Searching crystals that contain selenium for a chosen maximum zone-centre phonon frequency without LO shift

We have 14 crystals that contain selenium and want one whose maximum zone-centre phonon frequency without LO shift is 741.42 cm⁻¹, give or take 20.00 cm⁻¹. The maximum zone-centre phonon frequency without LO shift is calculated with UPET 0.3.1 at the PET-OMat-S level, one crystal at a time.

Before we begin, it helps to look at the bulk modulus of each candidate, known from earlier calculations.

```
candidate	bulk modulus (GPa)
InHgPSe (R3m)	48.1
MoSe2O9 (P-3m1)	125.1
MgAl2Se4 (I-42m)	36.0
MgHgSe2 (P3m1)	43.3
In4CdP4Se (R3m)	55.2
Mg4CdSe3S2 (I-4m2)	48.1
PtSnSe4 (Imma)	34.9
MgZn2Se2S (Cmc2_1)	55.6
Be3HgSeS3 (P3m1)	71.5
CdPbTeSe (P3m1)	31.8
Cu2B2SeS3 (C2)	106.5
Hf2SiGeSe2 (P-4m2)	99.4
Sn5Te4Se (C2/m)	39.9
Mg3CdTe3Se (P4/mmm)	52.2
```

In earlier results for crystals that contain selenium, the bulk modulus and the maximum zone-centre phonon frequency without LO shift mostly rise together, with a higher bulk modulus going with a higher maximum zone-centre phonon frequency without LO shift. This tells us which candidate to pick.

First, InHgPSe: the calculation gives 284.71 cm⁻¹.

That falls short of the target, so we choose a candidate with a higher bulk modulus, namely Cu2B2SeS3 at 106.5 GPa. The calculation gives 630.68 cm⁻¹.

We are below the target, so we go to MoSe2O9, whose bulk modulus is higher at 125.1 GPa. This gives 862.74 cm⁻¹.

Here the search finishes, and it has not turned up the crystal we wanted. Based on our results and on the rule used to choose candidates, a bulk modulus between 106.5 GPa and 125.1 GPa would be expected, but none of the candidates still untried has one. Of everything we computed, Cu2B2SeS3's value of 630.68 cm⁻¹ was the closest.